### Finding the strain along [100] under uniaxial stress that gives Ta2W (Fmmm) the right volume per atom

This search looks for the strain along [100] under uniaxial stress that brings the volume per atom of Ta2W (Fmmm) to 17.20 Å³, to within 0.01 Å³, using EAM in LAMMPS. Because runs can only be performed at -0.75, 0, +0.75 and +1.5 %, the question comes down to choosing among these settings.

The first run, at 0 %, gives 17.16 Å³. It is known that stretching a crystal usually gives it more volume. Since the value found so far is too low, the search shifts accordingly to +1.5 %, where the result is 17.24 Å³. A linear estimate from the last two runs points to roughly +0.75 %, so the next run uses the nearest available setting, +0.75 %, and yields 17.20 Å³. That is within the tolerance, so the search ends there, after three runs.

The following table brings all of the runs together, keeping the order in which they were done.

\begin{tabular}{lr}
\hline
strain (\%) & volume per atom (Å³) \\
\hline
0 & 17.16 \\
1.5 & 17.24 \\
0.75 & 17.20 \\
\hline
\end{tabular}